For Zn2Hg2SeS3 (P3m1), the biaxial strain in the (11-20) plane is varied until the calculated density equals 6.29 g/cm³ within 0.01 g/cm³. All runs use Stillinger-Weber in LAMMPS. Only the following settings can be evaluated: -1.2, 0, +1.2 and +2.4 %.

At 0 %, the initial run gives 6.36 g/cm³.

At this stage the result is too high. It is known that stretching a crystal usually lowers its density. The search therefore moves to +1.2 %, where the value is 6.29 g/cm³. This satisfies the tolerance, and the search is concluded.